I want the isotropic strain at which Al2Pt (Fm-3m) has a pressure of −6.3 GPa, to within 0.6 GPa. To find it, I run PBE calculations in the unnamed code. Runs are only possible at -3, -2.5, -2, -1.5, -1, -0.5, +0.5, +1, +1.5, +2 and +3 %.

A first run at +3 % yields −9.4 GPa.

The result is too low. I know that compressing the lattice raises the pressure, so the next setting is +2 %. It gives −6.7 GPa.

This is within the tolerance, so the search ends here after two runs.